The strain along [001] under uniaxial stress at which TaWMo2Se8 (Cm) reaches a given density

Goal: the strain along [001] under uniaxial stress where TaWMo2Se8 (Cm)'s density comes to 8.52 g/cm³, within 0.01 g/cm³. Calculations are done with GFN1-xTB in tblite 0.8.0. Runs are possible only at 0, +0.75, +1.5 and +2.25 %.

The first run is at 0 %. It gives 8.62 g/cm³. At this point the value is too high. The next setting follows from a known fact: stretching a crystal usually lowers its density. So we take +0.75 %. This gives 8.57 g/cm³. Draw a straight line through the last two results. It meets the target near +1.50 %. So the next run is at +1.5 %, which gives 8.53 g/cm³. This is within the tolerance of the target value. We stop here after three runs.